Target: a density of 5.388 g/cm³, within 0.300 g/cm³, among 14 crystals that contain nitrogen. Candidates were calculated one by one with LDA in VASP 6.6.1.

Each candidate's mean atomic mass, already known, is given below.

<table>
<tr><th>candidate</th><th>mean atomic mass (u)</th></tr>
<tr><td>Os2P2IN (Pc)</td><td>97.22</td></tr>
<tr><td>Cs2Zn3SeN2 (P6/mmm)</td><td>71.12</td></tr>
<tr><td>ZnGeN2 (R-3m)</td><td>41.51</td></tr>
<tr><td>HfVN2 (P-6m2)</td><td>64.36</td></tr>
<tr><td>TiV2N (P4/nmm)</td><td>40.94</td></tr>
<tr><td>NbRuCN (P-6m2)</td><td>55.00</td></tr>
<tr><td>Si5GeN8 (I-4)</td><td>23.22</td></tr>
<tr><td>Sc2GaN3 (Immm)</td><td>33.61</td></tr>
<tr><td>AlIn3N4 (P3m1)</td><td>53.43</td></tr>
<tr><td>Ru3WN4 (P-3m1)</td><td>67.88</td></tr>
<tr><td>Ga3AlN4 (Pm)</td><td>36.52</td></tr>
<tr><td>TiTaN2 (P4/mmm)</td><td>64.21</td></tr>
<tr><td>In2PN (P-4m2)</td><td>68.66</td></tr>
<tr><td>Si2N2O (Cmc2_1)</td><td>20.04</td></tr>
</table>

Among earlier results for crystals that contain nitrogen, those with a higher mean atomic mass mostly have a higher density, which guides the choice here.

The search starts with In2PN, giving 5.839 g/cm³.

The value is too high, so the next candidate, HfVN2, has a lower mean atomic mass (64.36 u). It yields 11.052 g/cm³.

The result for HfVN2 moved away from the target, against the rule of thumb, so the mean atomic mass is not all that counts. The search continues. A crystal with a lower mean atomic mass is needed because the last value is too high. The choice falls on Si2N2O (mean atomic mass 20.04 u), which gives 2.813 g/cm³.

A linear estimate from the last two points suggests a mean atomic mass near 33.89 u. The closest remaining candidate is Sc2GaN3, at 33.61 u, giving 5.361 g/cm³.

Sc2GaN3 gives 5.361 g/cm³, close enough to 5.388 g/cm³.